I wanted to know at which biaxial strain in its plane the film height of Hf4Se3S5 (single layer) reaches 3.19 Å, within 0.01 Å. I answered this with calculations using SevenNet-0 in SevenNet. My runs can be set up at -2.4, -1.2, 0, +1.2 and +2.4 % and nowhere else.

My first run was at 0 %, and the result is 3.27 Å. Too high, but from one run alone I could not tell which way to move. A second run at −1.2 % gives 3.31 Å. The linear estimate from the last two runs is about +2.4 %. I used +2.4 %, the nearest setting available, and it gives 3.19 Å. With this result the search is finished, after three runs in total.

All runs are collected in the following table in the order in which they were carried out.

```
strain (%)  height (Å)
0                 3.27
−1.2              3.31
2.4               3.19
```